The target is an in-plane stress of -4.41 GPa for Na2WSnO6 (R-3), within 0.40 GPa. To find the biaxial strain in the (0001) plane that gives it, runs with PBEsol in VASP were made. At present, runs can be set up at -1.5, -0.75, +0.75 and +1.5 % only.

At +0.75 %, the first run gives 2.03 GPa.

Because more stretching needs more tensile stress, a value that is too high calls for a move toward -1.5 %. The run there gives -4.37 GPa.

Since the result falls within the tolerance of the target, the search ends.